Dependence of the band gap of Rb2NiO2 (I4/mmm) on share of Rb replaced by K

For Rb2NiO2 (I4/mmm), the share of Rb replaced by K yielding a band gap of 3.82 eV to within 0.01 eV is sought. HSE06 calculations with the unnamed code are used for this purpose. Structural relaxation was performed separately, using PBE, before the properties were computed. No settings other than 0, 25, 50, 75 and 100 % were available for the calculations.

The first run, at 50 %, gives 3.79 eV.

This falls short of the target, and with only one run available the direction of change is unknown. A run at 100 % gives 3.69 eV.

From a straight line through the two most recent results, the target is expected at about 35 %. At 25 %, the nearest available setting, 3.82 eV is obtained.

With this value, the target of 3.82 eV is reached within the tolerance after three runs, and the search was stopped.